Finding a crystal with a given electron affinity among single layers that contain selenium

This study searches among 14 single layers that contain selenium for one with an electron affinity of 4.86 eV, to within 0.08 eV, calculating candidates one by one with PBE in GPAW. The table below gives the band gap of each candidate, taken from earlier calculations.

| candidate | band gap (eV) |
|---|---|
| ZrHf3Se6S2 | 0.604 |
| ZrSn3SeS7 | 0.641 |
| Zr2TiSe3S3 | 0.367 |
| In3Se2S | 1.472 |
| Zn3GeTeSe2S | 1.341 |
| TiSn2Se6 | 0.000 |
| Ge6Sn2Se5S3 | 1.069 |
| Bi3SbTe2Se4 | 0.919 |
| ZrHf2TeSe5 | 0.163 |
| Bi4Te2Se3S | 0.771 |
| Zr4TeSe3S4 | 0.409 |
| Ga2In6Se5S3 | 1.546 |
| Bi3Sb3Se8S | 0.628 |
| ZrSe2 | 0.487 |

Among single layers that contain selenium, a larger band gap has mostly gone together with a smaller electron affinity in earlier results, and the search uses this as a guide.

1. We begin with TiSn2Se6, for which the calculation gives 5.69 eV.
2. As the result exceeds the target, we turn to a crystal with a larger band gap, namely ZrHf3Se6S2 (0.604 eV), which yields 5.11 eV.
3. Joining the last two results with a straight line points to a band gap of about 0.864 eV. Among those still untried, Bi3SbTe2Se4 (0.919 eV) is nearest, and its result is 4.84 eV.

That value is close enough to the target of 4.86 eV, so this crystal is the one sought.